The biaxial strain in the (001) plane that brings the density of Sb2S3 (Pnma) to 4.269 g/cm³ ± 0.010 g/cm³ is sought, using rVV10 in VASP 6.6.1. The answer must come from runs at 0, +1.5, +3 and +4.5 %, since these are the only settings that can be computed.

At +1.5 %, the result is 4.348 g/cm³. Stretching a crystal usually lowers its density. As the value is too high, +4.5 % is the next setting to try. It gives 4.194 g/cm³. A linear estimate from the last two runs puts the target at about +3.0 %. The run at +3 %, the closest setting, gives 4.271 g/cm³. The target is met within the tolerance, which ends the search.